The aim is to find the biaxial strain in the (0001) plane at which the minimum optical phonon frequency of ZrNbN2 (P-6m2) reaches 169 cm⁻¹ within 1 cm⁻¹. Each run uses MACE-MPA-0 in MACE 0.3.16. Only the settings -1, -0.5, 0, +0.5 and +1 % are available for calculation.

Run 1 is at +1 % and gives 164 cm⁻¹. At the starting setting, which lies at one end of the range, the value came out too low. All remaining candidates lie on one side of this setting. Of these, +0.5 % was run next. Its result is 167 cm⁻¹. Drawing a straight line through the last two runs gives about +0.17 %. At 0 %, the nearest available setting, the result is 170 cm⁻¹. The deviation from 169 cm⁻¹ is within the tolerance. In total, the search took three runs.